For WMoTe2Se2 (P-6m2), we seek the biaxial strain in the (0001) plane that yields a mean nearest-neighbour distance of 2.604 Å to within 0.001 Å, by means of LDA calculations in VASP. The search is restricted to the discrete settings -1.2, 0, +1.2 and +2.4 %.

The search begins at 0 %, where the value is 2.606 Å. The result to date is too high. It is established that stretching a crystal usually moves its atoms apart, so the search continues with -1.2 %, for which a value of 2.600 Å is obtained. The target of 2.604 Å is bracketed by the neighbouring settings -1.2 % and 0 %, but both results lie outside the tolerance. The best available setting is 0 %, which gives 2.606 Å, and a straight-line interpolation puts the target at approximately -0.4 %.